Which of 13 crystals that contain magnesium has an effective hole mass of 1.28 mₑ, within 0.05 mₑ? I calculate the effective hole mass with PBE in the unnamed code, one candidate at a time.

The band gap of each candidate is known from earlier calculations and is listed below.

```
candidate           band gap (eV)
Mg2Zn3Te3Se2 (R3m)           0.68
Mg2PbSe2S (P-3m1)            1.09
Mg4ZnCd2O7 (Cm)              1.13
Mg6ZnO7 (R-3m)               3.34
MgS (rock salt)              2.76
CaMg2HgS4 (R3m)              1.27
Mg4Cd3O7 (C2/m)              0.95
Mg3Zn4CdO8 (Pm)              1.24
Mg4Zn3O7 (R-3m)              1.85
Mg3Zn2HgSe2S4 (Cm)           1.27
MgZn2Se3 (Pmm2)              1.51
BaMgTi2O6 (R3m)              2.67
Mg4Cu4AsP3 (P-43m)           0.50
```

Earlier results for crystals that contain magnesium show that those with a larger band gap mostly have a larger effective hole mass. I use this to choose the next candidate.

The first candidate is Mg2PbSe2S, with an effective hole mass of 0.35 mₑ. That is too low, so I take a crystal with a larger band gap next: BaMgTi2O6, whose band gap is 2.67 eV. It gives 1.50 mₑ. Above the target. A crystal with a smaller band gap comes next, Mg4Zn3O7 with 1.85 eV, giving 1.29 mₑ. With this crystal the search is complete after three runs.